Among 12 crystals that contain indium, one with a volume per atom of 17.964 Å³, within 0.500 Å³, was searched for by calculating candidates one by one with MACE-MPA-0 in MACE.

Already known for all candidates, the mean atomic mass is shown below.

```
candidate           mean atomic mass (u)
InRuF4 (P-43m)                      48.6
Ca2TaInO6 (I4/m)                    47.2
Al3InAsP3 (Pmm2)                    45.5
Ca2InAuO4 (P4/mmm)                  57.0
InP2BrO4 (P4/mmm)                   40.1
ScInBi2O6 (R-3)                     67.4
GaInAgPt (F-43m)                   121.9
GaInAsN (Pc)                        68.4
InAlSb2 (C222)                      96.3
AlIn3SbN3 (R3m)                     66.9
ScInCdSe4 (P222)                    84.0
InAgGe2O6 (R-3)                     46.4
```

Earlier results for crystals that contain indium show that those with a higher mean atomic mass mostly have a larger volume per atom, and this trend guided the choice of candidates. Starting with InAgGe2O6, we obtain a volume per atom of 14.233 Å³. Next, AlIn3SbN3 was chosen for its higher mean atomic mass of 66.9 u, since the previous value was too low. It yields 18.129 Å³. With this result within the tolerance, the crystal meets the target of 17.964 Å³, and no further candidates were examined.